We seek the strain along [110] under uniaxial stress at which LaAlO3 (cubic perovskite) has a density of 6.378 g/cm³, within 0.007 g/cm³. The answer comes from PBE calculations in the unnamed code. We can compute results at -2, -1, 0, +1 and +2 %, and at no other setting.

The first run, at -2 %, gives 6.481 g/cm³.

The value so far is too high. It is known that stretching a crystal usually lowers its density. The next run therefore used 0 % and gave 6.409 g/cm³.

A linear estimate from the last two runs points to about +0.9 %. We run the closest setting, +1 %, and get 6.373 g/cm³.

This matches the target within the tolerance, so the search ends after three runs.

The runs are collected below in the order in which they were done.

| strain (%) | density (g/cm³) |
|---|---|
| -2 | 6.481 |
| 0 | 6.409 |
| 1 | 6.373 |